The aim here is to find the biaxial strain in the (001) plane at which ZrV2 (cubic Laves) has a volume per atom of 16.572 Å³, give or take 0.020 Å³. Each run uses MACE-MPA-0 in MACE. For this, the options are -2.4, -1.2, 0, +1.2 and +2.4 %, with nothing outside that list.

First up is +2.4 %, giving 16.823 Å³.

The value so far is too high. Since stretching a crystal usually gives it more volume, the next run uses 0 %, which gives 16.584 Å³. That is within tolerance of the target, so the search stops here after two runs.